## Exercise: screening crystals that contain aluminium by band gap

Calculations with HSE06@PBE in GPAW, one candidate at a time, are used to find which of 13 crystals that contain aluminium has a band gap of 1.29 eV, within 0.20 eV. The structures were not relaxed with the same method: that step was done earlier with r2SCAN. To guide the search, we use the mean atomic mass of each candidate, which is already available:

| candidate | mean atomic mass (u) |
|---|---|
| NbAlPb2O6 (Amm2) | 63.03 |
| Al3AsP2 (P3m1) | 36.30 |
| HfAl2PbO6 (I-42m) | 53.56 |
| AlIn3BP5 (Cm) | 53.71 |
| Al2Ga4As3P3 (P3m1) | 54.21 |
| Al4Bi2SbAs (P-42m) | 90.32 |
| AlIn2AsP2 (P3m1) | 65.58 |
| CaZrAl2O6 (R32) | 28.13 |
| Cs2NaAlF6 (Fm-3m) | 42.98 |
| InAlN2 (R3m) | 42.45 |
| AlIn3P4 (Pm) | 61.92 |
| LaAl4Bi3O12 (Im-3m) | 53.29 |
| AlBN2 (Pca2_1) | 16.45 |

We can be guided by a trend seen before in crystals that contain aluminium: those with a higher mean atomic mass mostly have a smaller band gap.

We start with Al4Bi2SbAs. The calculation gives 0.92 eV. This is too low, so we turn to a crystal with a lower mean atomic mass: AlIn2AsP2, with 65.58 u. It gives 1.33 eV. We have found the crystal we were looking for, which ends the search.